At which biaxial strain in the (010) plane does the volume per atom of Ge6TeSe5 (C2/m) reach 21.2 Å³, within 0.1 Å³? PBEsol calculations in Quantum ESPRESSO 7.5 answer this. Runs can be done only at -3, -2, -1 and 0 %.

The run at -1 % comes first and returns 21.9 Å³. The value so far is too high. Since stretching a crystal usually gives it more volume, the next setting is -3 %, which gives 21.2 Å³. That meets the target 21.2 Å³ within the tolerance. Search complete after two runs.